This search identifies, among 11 crystals that contain aluminium, a crystal whose transverse speed of sound equals 3.215 km/s within 0.100 km/s, calculating one candidate at a time (PET-OMat-S, UPET).

Each candidate's mean atomic mass is available beforehand:

| candidate | structure | mean atomic mass (u) |
|---|---|---|
| Al5Fe3 | P4/mmm | 37.8 |
| AlInP2 | P3m1 | 50.9 |
| Mg2NbAlS6 | R3 | 36.1 |
| Al2NiAgSn2 | P-6m2 | 76.3 |
| Sc2AlN3 | C2/c | 26.5 |
| Nb6AlIn | Pm-3 | 87.4 |
| Al5As2P3 | Imm2 | 37.8 |
| Al3CuIr | P3m1 | 67.3 |
| Al6SbP5 | P3m1 | 36.5 |
| Al3Ga2InTe6 | Cm | 91.7 |
| Al4Co3Ni | Im-3m | 42.9 |

The choice is guided by earlier results for crystals that contain aluminium: those with a higher mean atomic mass mostly have a lower transverse speed of sound.

Al6SbP5 is tried first, with a transverse speed of sound of 3.829 km/s. Since the value lies above the target, we turn to Al4Co3Ni, whose mean atomic mass is higher at 42.9 u. It gives 3.605 km/s. The linear estimate is a mean atomic mass of about 54.0 u. AlInP2, whose mean atomic mass is 50.9 u, comes nearest and gives 3.248 km/s. This crystal fulfils the requirement, and the search is complete after three runs.